Screening of crystals that contain iridium for a target density of states near the Fermi level

One of 13 crystals that contain iridium is to be identified whose density of states near the Fermi level comes to 0.206 states/eV per atom, within 0.030 states/eV per atom. The candidates are calculated in turn with r2SCAN in the unnamed code. The geometries on which these values rest were obtained by relaxation with PBEsol. The following table lists the candidates together with the mean atomic mass of each, already known.

| candidate | mean atomic mass (u) |
|---|---|
| FeNi3PtIr3 (P-4m2) | 125 |
| CoRhIr2 (C2/m) | 137 |
| AlCoCuIr (I-4m2) | 85 |
| Cu5Ir (C2/m) | 85 |
| CoNiIrSi6 (Imm2) | 53 |
| Ni3IrSi3Ge (Pm) | 66 |
| CuAgIr (P3m1) | 121 |
| Al4NiIr2Ru (R-3m) | 82 |
| TiAlRhIr (P4mm) | 92 |
| NiIr2Si6 (I4/mmm) | 68 |
| TiIrSi2 (Pmn2_1) | 74 |
| CuIr (P-3m1) | 128 |
| TiCoIr2 (P4mm) | 123 |

In earlier results for crystals that contain iridium, the mean atomic mass and the density of states near the Fermi level mostly rise together, a higher mean atomic mass corresponding to a higher density of states near the Fermi level. This trend directs the search. FeNi3PtIr3 is calculated first and gives 0.991 states/eV per atom. The result exceeds the target. The next candidate is therefore CoNiIrSi6, whose mean atomic mass is lower at 53 u. Its result is 0.226 states/eV per atom. This crystal is therefore the one sought, and the search ends.